This section determines the share of Se replaced by S for which the mean nearest-neighbour distance of WMoSe4 (P-6m2) is 2.40 Å within 0.01 Å. All runs use PBE+D3(BJ) in the unnamed plane-wave code. Runs are available at 0, 25, 50, 75 and 100 % and at no intermediate or further settings.

A first run at 25 % results in 2.49 Å. This is too high. Since one run does not show which direction to go, a second run is made at 0 %. It gives 2.53 Å.

Drawing a straight line through the last two points puts the target near 81 %. The run at 75 %, the nearest available setting, gives 2.43 Å. The straight line through the two most recent results crosses the target at about 98 %. At 100 %, the nearest setting available, the result is 2.40 Å. This is sufficiently close to the target of 2.40 Å, so the search ends after four runs.